To find where the density of AlCuO2 (P6_3/mmc) equals 5.21 g/cm³ within 0.01 g/cm³, we vary the biaxial strain in the (11-20) plane and calculate each setting with MACE-MPA-0+D3(BJ) in MACE. We compute this quantity only at -3.6, -2.4, -1.2 and 0 %.

At −3.6 %, the calculation yields 5.29 g/cm³.

The value so far is too high. Since stretching a crystal usually lowers its density, the next run uses −2.4 %, which gives 5.21 g/cm³. With this value inside the tolerance around the target of 5.21 g/cm³, the search concludes.